## Dependence of the effective electron mass of ZrHf3O8 (P-4m2) on biaxial strain in the (001) plane

This section finds the biaxial strain in the (001) plane giving ZrHf3O8 (P-4m2) an effective electron mass of 0.959 mₑ, within 0.010 mₑ, using PBE calculations in GPAW. The permitted settings are -2.4, -1.2, 0, +1.2 and +2.4 %. No other values can be requested.

Starting value: 1.007 mₑ at 0 %. The value is above the target, and the direction of change is not yet known. A second run at +1.2 % gives 0.964 mₑ. This is within the tolerance, and the search ends.